Finding the biaxial strain in the (010) plane that gives Zr3HfC4 (C2/m) a target strain normal to the plane

To find the biaxial strain in the (010) plane that brings the strain normal to the plane of Zr3HfC4 (C2/m) to -1.29 % (within 0.20 %), I ran a series of RPBE calculations with SIESTA. For this one, runs can be done at -3, -1.5, +1.5 and +3 % and nowhere in between.

At +1.5 % the result is -0.73 %. At this point the result is too high. The physics helps here: a crystal that is stretched in a plane usually gets thinner across it. So +3 % is the sensible next step, and it returns -1.42 %. The result is within the tolerance around the target, which ends the search after two runs.